The task is to find the strain along [001] under uniaxial stress at which ZnCdTe2 (P-4m2) has a band gap of 1.43 eV, to within 0.01 eV. Each run uses HSE06@PBE in GPAW. All calculations start from structures that had been relaxed with PBE. Runs can only be done at -1.6, -0.8, 0, +0.8 and +1.6 %. Nothing in between is available.

We start at 0 % and obtain 1.45 eV.

With the value too high and no trend from one run, the next calculation at +0.8 % gives 1.43 eV.

This lies within the tolerance, and the search ends.